The task is to find the share of Ta replaced by V at which TaB2 (P6/mmm) has a heat capacity at 300 K of 15.9 J/(K·mol of atoms), to within 0.1 J/(K·mol of atoms). The calculations use PBEsol in Quantum ESPRESSO. Only the following settings are available for runs: 0, 33.3, 66.7 and 100 %.

The first run, at 0 %, gives 16.8 J/(K·mol of atoms).
The result at the extreme setting exceeds the target, which leaves settings on a single side. Of these, 33.3 % is the next to run, and it returns 16.4 J/(K·mol of atoms).
A straight line through the last two runs reaches the target at about 75 %. The nearest available setting is 66.7 %, which gives 15.9 J/(K·mol of atoms).
The value falls within the tolerance, so no further runs are needed. In all, the search took three runs.